**Crystals that contain silicon with a target Debye temperature: a computational search**

We search 12 crystals that contain silicon for a Debye temperature of 421 K, allowing a tolerance of 20 K. Each candidate is treated individually with SevenNet 0.13.0 at the SevenNet-l3i5 level. The following table gives the volume per atom of the candidates, taken from previous calculations.

| candidate | volume per atom (Å³) |
|---|---|
| Si6SnC (P-42m) | 19.037 |
| SiCO4 (I4_1md) | 9.768 |
| Cd4SiGeO8 (P3m1) | 14.194 |
| Hf2TiMoSi4 (Pm) | 15.817 |
| W3Si5Ge (Cm) | 14.014 |
| Na4SiGeO6 (Cm) | 13.852 |
| Pd2PtRuSi4 (Pm) | 14.783 |
| Cd2SiSnP4 (I-4) | 23.948 |
| Si2Ge3Sn (Imm2) | 24.011 |
| Mg14SiPb (Amm2) | 22.728 |
| TaCoSi (half-Heusler) | 15.099 |
| Si7GeC8 (R3m) | 10.721 |

As earlier results for crystals that contain silicon show, candidates whose volume per atom is larger usually have a Debye temperature that is lower. The search is steered by this trend.

The initial candidate, TaCoSi, returns a Debye temperature of 247 K.

The value lies below the target. The next candidate, SiCO4, has a smaller volume per atom of 9.768 Å³ and gives 778 K.

The linear estimate based on the preceding two results gives a volume per atom of roughly 13.352 Å³. We therefore calculate Na4SiGeO6 (13.852 Å³), the closest remaining candidate, and obtain 444 K.

A linear estimate from the two most recent results suggests a volume per atom of approximately 14.133 Å³. The nearest remaining candidate is Cd4SiGeO8, with 14.194 Å³, which yields 273 K.

This result is too low, so a crystal with a smaller volume per atom is chosen next: W3Si5Ge, with a volume per atom of 14.014 Å³. It gives 426 K.

Accordingly, this is the crystal in question, and the search ends here.